## A search of crystals of space group C2/m for a specified volume per atom

From 14 crystals of space group C2/m, a crystal is to be identified whose volume per atom is 20.027 Å³, within 0.700 Å³. The volume per atom is obtained one candidate at a time from PBEsol calculations in GPAW 26.7.0.

The candidates are listed below together with their known mean atomic mass.

```
candidate   mean atomic mass (u)
Sr                            88
HfTaSi4                       79
Ta3Nb2C5                      79
Ge5Se3S2                      66
In2BiSbSe4                   110
ZrTiSi4                       42
Si3C                          24
TaW2Mo2                      148
Mg2GeSnO6                     34
NbW2Si4Ge2                    80
BiTeS                        123
Li2YBiS4                      55
In2AgAu3                     155
VW2Si6                        65
```

The choice is guided by earlier results for crystals of space group C2/m: where the mean atomic mass is higher, the volume per atom is mostly larger as well.

The first candidate is BiTeS, whose volume per atom comes out as 29.521 Å³.

To lower the result, the search moves to a lower mean atomic mass: Sr, with 88 u, gives 52.071 Å³.

The value for Sr departs from the target, contrary to expectation from the mean atomic mass. Other factors evidently play a part. The search proceeds. Since the value is too high, a candidate with a lower mean atomic mass is chosen, namely Mg2GeSnO6 (34 u). The calculation gives 10.048 Å³.

The last two results, joined by a straight line, point to a mean atomic mass of about 47 u. The nearest candidate left is ZrTiSi4 (42 u), which gives 15.178 Å³.

The last two results suggest, by a linear estimate, a mean atomic mass of about 50 u. Li2YBiS4 is closest among those left, at 55 u. It yields 20.280 Å³.

The search is thus complete: this crystal meets the requirement within the tolerance.